Tuning the strain normal to the plane of LaSc (P4/mmm) by biaxial strain in the (001) plane

Which biaxial strain in the (001) plane gives LaSc (P4/mmm) a strain normal to the plane of 1.60 %? The tolerance is 0.30 %. Runs with LDA in VASP settle this. The permitted settings are -2, -1, +1 and +2 %. Runs at other settings are not possible.

At +1 % the result is -1.24 %. The value so far is too low. It is known that a crystal that is stretched in a plane usually gets thinner across it. The next setting is chosen on the side this points to. That setting is -2 %. It gives 2.35 %. A linear estimate from the last two runs puts the target near -1.4 %. The run is made at -1 %, the closest setting. The result is 1.05 %. The results for -2 % and -1 % straddle 1.60 %. The two settings are neighbours, so no setting lies between them. Neither result is close enough. The closest setting is -1 %, with a value of 1.05 %. The target would be reached at about -1.4 % on a straight line.